**Finding a crystal of a chosen formation energy among crystals of space group P4mm**

Among 9 crystals of space group P4mm, one with a formation energy of -3.08 eV/atom, within 0.09 eV/atom, is to be found. Candidates are calculated one at a time with SCAN in VASP 6.6.1. Values of mean nearest-neighbour distance from earlier calculations are given for each candidate in the table below.

```
candidate	mean nearest-neighbour distance (Å)
BaTaNO2	2.11
BaPd2AsP	2.63
MgHfO3	1.99
MgTiO3	1.87
BaPd2SbP	2.68
NbWSi2Ge2	2.65
MgZrO3	2.01
BaTiS3	2.54
SrTaNO2	2.08
```

Previous results for crystals of space group P4mm indicate that a larger mean nearest-neighbour distance mostly comes with a higher formation energy. Candidates were chosen with this in mind. For NbWSi2Ge2, taken first, the formation energy is -0.23 eV/atom. Since the last value exceeds the target, a candidate with a smaller mean nearest-neighbour distance is chosen. MgTiO3 (1.87 Å) gives -3.06 eV/atom. With this, a crystal matching the target of -3.08 eV/atom is identified. The search ends here.